This entry follows a search through 13 crystals of space group P6_3/mmc for a refractive index of 2.098, within 0.040. Each candidate is calculated in turn with r2SCAN+D3(BJ)-ATM, using the unnamed code. The table below lists the band gap of each candidate, as found in earlier calculations.

```
candidate  band gap (eV)
MoS2                1.06
LaAgO2              3.33
LiO                 2.86
CuScO2              2.57
RbScO2              1.57
AlCuSe2             1.27
AlCuS2              1.71
LiScO2              4.38
LiNbO2              1.85
AlCuO2              2.29
LaCuO2              2.75
ScAuO2              2.23
YCuO2               2.97
```

Earlier results for crystals of space group P6_3/mmc show that those with a larger band gap mostly have a lower refractive index. This helps decide which candidate to try next. The first candidate is ScAuO2, with a refractive index of 2.581. The result is above the target, so the next candidate should have a larger band gap. LaAgO2, with 3.33 eV, comes out at 2.119. So this is the crystal we were looking for.